### Reaching a chosen volume per atom in TaVC2 (I4_1/amd) by adjusting the strain along [100] under uniaxial stress

For TaVC2 (I4_1/amd), the strain along [100] under uniaxial stress giving a volume per atom of 10.059 Å³ within 0.010 Å³ is sought through PBEsol calculations in VASP 6.6.1. Within this study, simulations are restricted to -2, -1, 0, +1 and +2 %.

At -2 %, the initial calculation yields 9.851 Å³.
The value so far is too low. Since stretching a crystal usually gives it more volume, the next run uses -1 % and gives 9.919 Å³.
The linear estimate from the last two runs is about +1.1 %. At +1 %, nearest to it, the result is 10.060 Å³.
This value is within the tolerance, and the search stops here after three runs.